Problem: which of the 12 crystals of three elements has a refractive index of 2.6, to within 0.1? The refractive index is calculated with PBEsol in the unnamed code, one candidate at a time.

Earlier calculations give the minimum direct gap of each candidate, listed below.

```
candidate  structure  minimum direct gap (eV)
Li4PH         I4_1/a                    1.588
YCuO2       P6_3/mmc                    2.743
ZrSi7C8           Pm                    1.728
CaTeO4          Cmcm                    2.507
SiCO4          P-6m2                    5.720
ScI3O9          P6_3                    3.385
ZrHf3O8         P2/m                    3.772
MgZn5Se6        Pmm2                    1.390
Mg2TeS          P3m1                    1.542
HfTiO4        P4/mmm                    1.378
KInS2         I4/mcm                    2.184
KAg2Cl3         Immm                    1.514
```

Earlier results for crystals of three elements show that those with a larger minimum direct gap mostly have a lower refractive index. This guides the choice.

First, CaTeO4: 1.9. Too low, so MgZn5Se6 is tried next, with its smaller minimum direct gap of 1.390 eV. Result: 2.6. This is the crystal we were looking for, so the search ends here.